The task: find the pressure that gives Al2Ru (Fddd) a lattice parameter c of 8.72 Å, within 0.01 Å. We calculate with PBEsol in VASP 6.6.1. Our data set gives results at 0, 2, 4 and 8 GPa only.

At 0 GPa the calculation gives 8.77 Å.
Here pressure usually shortens the lattice parameters. Our result is too high, so 4 GPa is the sensible next step. It yields 8.72 Å.
The result is within the tolerance, so no further run is needed.